### Screening crystals that contain phosphorus for a given Young's modulus

We searched 10 crystals that contain phosphorus for one with a Young's modulus of 82.17 GPa, to within 0.90 GPa. Candidates were calculated one after the other with GFN1-xTB in tblite 0.8.0.

Below, the candidates are listed together with their mean nearest-neighbour distance from earlier calculations.

```
candidate           mean nearest-neighbour distance (Å)
Ga6In2SbAsP6 (P1)                                  2.44
Al5GaP5N (Cm)                                      2.28
Al2AsP (Pm)                                        2.39
Al4GaIn3As2P6 (Cm)                                 2.41
In5AsP4 (Imm2)                                     2.59
Al2Ga4SbP5 (Pm)                                    2.42
Al3BAs2P2 (Pmm2)                                   2.28
Al3AsP2 (P-4m2)                                    2.39
Al2Ga4SbAs4P (C2)                                  2.46
AlGaInP3 (Imm2)                                    2.44
```

For crystals that contain phosphorus, earlier results indicate that the Young's modulus is mostly lower where the mean nearest-neighbour distance is larger. The choice of candidates follows this trend.

A first calculation for In5AsP4 gives 62.26 GPa. The value lies below the target. A crystal with a smaller mean nearest-neighbour distance is therefore next: Ga6In2SbAsP6, whose mean nearest-neighbour distance is 2.44 Å. It gives 82.67 GPa. That matches the target of 82.17 GPa, so this is the crystal sought, found after two runs.